Finding a crystal with a chosen band gap among crystals of space group P3m1 that contain selenium

Among 9 crystals of space group P3m1 that contain selenium, we want the one that reaches a band gap of 0.304 eV, within 0.060 eV. We compute the band gap with LDA in CP2K, one crystal after another.

Earlier calculations tell us the formation energy of all the candidates. Let us write them down.

```
candidate    formation energy (eV/atom)
Mg6SeS5                          −1.389
Hg3SeS2                          −0.245
Bi5AsTe3Se3                      −0.162
Hg6TeSeS4                        −0.214
Ga2TeSe                          −0.421
Mg3SiSe                          −0.273
Mg4TeSeS2                        −1.179
Mo4Te3Se3S2                      −0.558
MgZnSe2                          −0.900
```

Earlier results for crystals of space group P3m1 that contain selenium show that those with a higher formation energy mostly have a smaller band gap. We use that to pick which candidate to try.

1. The first candidate is Mg4TeSeS2, which gives 1.142 eV.
2. Too high. We move to a higher formation energy and take MgZnSe2, whose formation energy is −0.900 eV/atom. It gives 1.457 eV.
3. The result for MgZnSe2 moves away from the target, against the rule of thumb, so formation energy is not all that matters. We keep searching. Since we're above the target, we try Hg3SeS2, with its higher formation energy of −0.245 eV/atom. It gives 0.000 eV.
4. The linear estimate from our last two results points to a formation energy of about −0.382 eV/atom. We take Ga2TeSe, nearest at −0.421 eV/atom, and get 0.264 eV.

Here we find it: this is the crystal we are after.